Among 11 crystals of space group Im-3, which one reaches a density of 5.666 g/cm³ within 0.200 g/cm³? The density is calculated for a single candidate at a time, using MACE-MPA-0 in MACE. The mean atomic mass needs no new calculation. The values for all candidates are these:

```
candidate,mean atomic mass (u)
MgV4Mn3O12,29.24
SrCu7O12,36.22
Ti4Zn3SnO12,34.92
MnAl12,29.13
Hf4Zn3SnO12,61.04
CoSb3,106.05
SrV4Mn3O12,32.41
Al12W,39.05
CaCu3Ru4O12,41.35
CaCu3Os4O12,59.18
CaV4Mn3O12,30.03
```

For crystals of space group Im-3, earlier results suggest that the density is mostly higher where the mean atomic mass is higher. We let this guide the search.

1. The first candidate is SrCu7O12, and its density comes out as 5.945 g/cm³.
2. To bring the result down, we choose SrV4Mn3O12, whose mean atomic mass is lower at 32.41 u. The calculation gives 4.948 g/cm³.
3. To bring the result up, we choose Ti4Zn3SnO12, whose mean atomic mass is higher at 34.92 u. The calculation gives 5.380 g/cm³.

After three runs, the search stops without finding the crystal. The rule behind the search places its mean atomic mass between 34.92 u and 36.22 u, and no candidate left untried has a value there. The nearest we came was SrCu7O12, with 5.945 g/cm³.